Which biaxial strain in the (001) plane gives Hf5NbC6 (C2/m) a mean nearest-neighbour distance of 2.266 Å, to within 0.002 Å? Calculations with r2SCAN in VASP are used to find out. Consider only -2, -1, 0, +1 and +2 %, since runs at any other setting are not possible here.

We begin at 0 % and obtain 2.289 Å. The value so far is too high. Since stretching a crystal usually moves its atoms apart, the next setting is -1 %. It gives 2.277 Å. A straight line through the last two runs reaches the target at about -1.9 %. The nearest available setting is -2 %, which gives 2.266 Å. The result is within the tolerance of the target value, so no further run is needed. The search took three runs.